**Finding the biaxial strain in the (001) plane that gives FeB (Pnma) a chosen strain normal to the plane**

Wanted is the biaxial strain in the (001) plane at which the strain normal to the plane of FeB (Pnma) comes to 0.7 %, give or take 0.2 %. The answer comes from calculations with PBE in VASP. Results can be obtained at -2, -1, +1 and +2 % only.

The search starts at −2 %. The result is 1.7 %. So far the value is too high. It is known that a crystal that is stretched in a plane usually gets thinner across it. This points to +1 % as the next setting. The result is −0.7 %. A linear estimate from the last two runs puts the target at about −0.7 %. The closest setting on offer is −1 %. It gives 0.8 %. This meets the target of 0.7 %. The search took three runs.